## Screening crystals of space group P6_3/mmc that contain oxygen for a target transverse speed of sound

SevenNet-0 calculations in SevenNet 0.13.0, one candidate at a time, seek a transverse speed of sound of 2.33 km/s (within 0.06 km/s) among 12 crystals of space group P6_3/mmc that contain oxygen. Each candidate's mean atomic mass is known beforehand and listed below.

\begin{tabular}{lr}
\hline
candidate & mean atomic mass (u) \\
\hline
YInCd2O5 & 56.50 \\
Sr3BPO3 & 44.08 \\
Zn2Al2O5 & 29.41 \\
KLaO2 & 52.50 \\
GaBiO3 & 65.34 \\
Ca3BPO3 & 26.25 \\
ScAlCd4O7 & 48.74 \\
Zn2Ga2O5 & 38.91 \\
Zn2In2O5 & 48.93 \\
Mg4ScAlO7 & 21.63 \\
LiTaO2 & 54.97 \\
Pb3BPO3 & 88.92 \\
\hline
\end{tabular}

For crystals of space group P6_3/mmc that contain oxygen, earlier results link a higher mean atomic mass mostly to a lower transverse speed of sound. The search uses this to choose candidates.

First candidate: Ca3BPO3, giving 3.71 km/s. Too high, hence a higher mean atomic mass. YInCd2O5, at 56.50 u, gives 2.33 km/s. With the result inside the tolerance of the target, this crystal is the one sought. The search took two runs.